To identify which of 12 crystals of two elements has a bulk modulus of 184.53 GPa within 6.00 GPa, we compute the bulk modulus of individual candidates sequentially with PBEsol in VASP 6.6.1. For each candidate, the mean nearest-neighbour distance has been determined in earlier calculations. These values are collected below.

```
candidate,structure,mean nearest-neighbour distance (Å)
NaGa2,I4/mmm,2.8985
VSi2,P6_422,2.4713
Ba2Si,Pnma,3.2890
SrGa4,I4/mmm,2.7117
NaZn3,Cu3Au type,2.8839
BaIn2,P4/nmm,3.2302
TiAl3,Pmm2,2.7752
MgO,rock salt,2.1049
Al6Ag,R-3,2.8243
InSb,C2/m,3.2087
BeAu,P2_13,2.4779
ZnPt,P4/mmm,2.6528
```

The choice of the next candidate is informed by earlier results for crystals of two elements, in which the bulk modulus tends to be lower where the mean nearest-neighbour distance is larger. The search starts with TiAl3, which gives 104.39 GPa. The result being too low, the search proceeds to VSi2, whose mean nearest-neighbour distance of 2.4713 Å is smaller. It returns 188.01 GPa. This crystal is therefore the one sought, and the search ends after two runs.